### Screening crystals of space group P-1 for a given minimum direct gap

The search covers 8 crystals of space group P-1, with the goal of a minimum direct gap of 2.158 eV to within 0.080 eV. Candidates are calculated one by one with r2SCAN as implemented in the unnamed plane-wave code. Earlier calculations give the formation energy of each candidate, as listed in the following table.

| candidate | formation energy (eV/atom) |
|---|---|
| RuP3 | −0.608 |
| NbAlO4 | −2.985 |
| TaVO5 | −2.737 |
| CsKTl2O2 | −1.080 |
| NbBiO4 | −2.296 |
| Sc8Al2GaInN12 | −1.644 |
| Si4GeC | 0.103 |
| NbAsO4 | −2.196 |

Earlier results for crystals of space group P-1 show that those with a higher formation energy mostly have a smaller minimum direct gap. This guides the choice of candidates.

Starting with RuP3, the search obtains a minimum direct gap of 1.335 eV. Because the last result is too low, the search moves to a crystal with a lower formation energy, namely Sc8Al2GaInN12 (−1.644 eV/atom). The result is 1.160 eV. Contrary to the rule of thumb, Sc8Al2GaInN12 gives a value further from the target. This shows that the formation energy does not decide the outcome alone, and the search goes on. Because the last result is too low, the search moves to a crystal with a lower formation energy, namely TaVO5 (−2.737 eV/atom). The result is 2.190 eV. This is close enough to the target of 2.158 eV, and the search among the crystals ends here.